It was to be found which of 13 crystals of space group P3m1 that contain selenium reaches an effective electron mass of 0.086 mₑ, within 0.006 mₑ. For this, the candidates were calculated one at a time with PBEsol, using VASP. Earlier calculations have already provided the band gap of every candidate. These values are listed here:

\begin{tabular}{lr}
\hline
candidate & band gap (eV) \\
\hline
Mg8Hg4TeSe4S7 & 0.603 \\
Zn3Be3Se5S & 2.032 \\
Mg3Zn3Se5S & 1.696 \\
Ca2Zn2SeS3 & 1.437 \\
Mg2CdTe2Se & 1.088 \\
Mg8SeS7 & 2.676 \\
Be3HgSeS3 & 1.139 \\
Cd4Pb2Te3Se3 & 0.416 \\
MgCd5Te4Se2 & 0.422 \\
MgZn3Se2S2 & 1.476 \\
Mg3Se2S & 2.558 \\
Mg3HgTe2SeS & 0.506 \\
Mg5HgTe4Se2 & 0.571 \\
\hline
\end{tabular}

For crystals of space group P3m1 that contain selenium, a larger band gap has been found in earlier results to go mostly with a larger effective electron mass. The choice was guided by this.

A value of 0.181 mₑ was obtained for Ca2Zn2SeS3, the first candidate. To bring the result down, MgCd5Te4Se2 was taken next, as its band gap of 0.422 eV is smaller. It gave 0.072 mₑ. A linear estimate from the last two results places the target at a band gap of about 0.552 eV. The nearest remaining candidate is Mg5HgTe4Se2, at 0.571 eV, which gave 0.112 mₑ. From a straight line through the last two results, a band gap of about 0.474 eV would be needed. Mg3HgTe2SeS, with 0.506 eV, is the closest of those left and gave 0.107 mₑ. Based on the runs so far and the rule that guided them, a band gap between 0.422 eV and 0.506 eV would be required. None of the remaining candidates lies in that interval, so the search has been ended. MgCd5Te4Se2 came closest, at 0.072 mₑ.